This memo tracks a search through 14 films with (11-20) faces for an ionisation energy of 5.422 eV, within 0.100 eV. Each candidate is run separately with PBEsol+D3(BJ) in SIESTA. The crystal structures had been relaxed beforehand with PBEsol. From earlier calculations, the candidates have the following values of band gap:

| candidate | crystal structure | film | band gap (eV) |
|---|---|---|---|
| In5Sb3AsP(11-20) | R3m | 6.7 Å | 0.31 |
| KSr2AsI2(11-20) | P-6m2 | 4.5 Å | 1.52 |
| AlIn4As5(11-20) | R3m | 8.5 Å | 1.14 |
| ZnSiCS(11-20) | R3m | 6.6 Å | 1.08 |
| ZnCdTe2(11-20) | R3m | 8.8 Å | 1.84 |
| In5As2P3(11-20) | R3m | 4.2 Å | 1.72 |
| K4ZnAs2(11-20) | R-3m | 8.5 Å | 0.30 |
| NaAlO2(11-20) | R-3m | 5.7 Å | 3.75 |
| Ga2AsP(11-20) | R3m | 5.9 Å | 0.23 |
| MgZnCd3Te5(11-20) | R3m | 9.0 Å | 1.87 |
| AlGaO3(11-20) | R3c | 7.3 Å | 2.22 |
| Zn4HgS5(11-20) | R3m | 5.8 Å | 2.30 |
| AlP(11-20) | wurtzite | 17.4 Å | 1.72 |
| InGaZnO4(11-20) | R3m | 6.6 Å | 1.69 |

The choice is guided by earlier results for films with (11-20) faces, where a larger band gap usually came with a higher ionisation energy. Our first run is on AlIn4As5(11-20), which gives 5.007 eV. The result is below target, so a larger band gap is called for. KSr2AsI2(11-20) has 1.52 eV and comes out at 3.110 eV. Against the rule of thumb, KSr2AsI2(11-20) ends up further from the target. Band gap is only part of the picture, so the search goes on. Since the value is too low, we try NaAlO2(11-20), which has a larger band gap of 3.75 eV. Result: 5.567 eV. Too high. Next is Zn4HgS5(11-20), whose band gap is smaller at 2.30 eV, and it gives 5.968 eV. The result for Zn4HgS5(11-20) goes the opposite way from what the rule of thumb suggests. Clearly more than band gap is at play here. We keep going. Since the value is too high, we try MgZnCd3Te5(11-20), which has a smaller band gap of 1.87 eV. Result: 5.361 eV. This is the crystal we were looking for, so the search stops after five runs.